# Progress report: searching crystals of space group Pmm2 for a given transverse speed of sound

The task is to find, among 10 crystals of space group Pmm2, a crystal whose transverse speed of sound is 2.378 km/s to within 0.060 km/s. Each candidate is calculated separately using UPET 0.3.1 with PET-OMat-S. The table below gives the mean nearest-neighbour distance of each candidate, as known from earlier calculations.

```
candidate	mean nearest-neighbour distance (Å)
SrCaAsI	2.963
Si5Pb3	2.504
Fe2Ni4PtIr	2.522
MnCuAuPt	2.700
GaBSbAs	2.306
TaVCN	2.142
Co2NiAg	2.497
AlNi2Cu	2.494
AlGaIn2SbAs3	2.579
MnFe2Ni5Pt4	2.566
```

I used a trend from earlier results for crystals of space group Pmm2. Those with a larger mean nearest-neighbour distance mostly have a lower transverse speed of sound.

I started with TaVCN. Its transverse speed of sound comes out as 4.204 km/s. The value is above the target. I therefore chose AlGaIn2SbAs3, with its larger mean nearest-neighbour distance of 2.579 Å, and got 2.385 km/s. With 2.385 km/s for AlGaIn2SbAs3, the target of 2.378 km/s is met. In all I made two runs.